**Dependence of the lattice parameter a of Cs2AgBiBr6 (Fm-3m) on share of Br replaced by I**

This section determines, by PBEsol calculations in VASP, the share of Br replaced by I for which the lattice parameter a of Cs2AgBiBr6 (Fm-3m) is 11.208 Å, within 0.040 Å. Calculations can be carried out only at the following settings: 0, 16.7, 83.3 and 100 %.

At 16.7 %, the first run yields 11.319 Å. Since the value is too high and its dependence on the setting is not yet known, a further run is made at 100 %. It gives 11.939 Å. Drawing a straight line through the two latest results gives about 2 % for the target. The run is made at 0 %, the nearest available setting, and yields 11.188 Å. This result lies within the tolerance, and the search ended.

A complete list of the runs, in the order in which they were made, is given in the table below.

```json
[
  {"share replaced (%)": 16.7, "a (Å)": 11.319},
  {"share replaced (%)": 100, "a (Å)": 11.939},
  {"share replaced (%)": 0, "a (Å)": 11.188}
]
```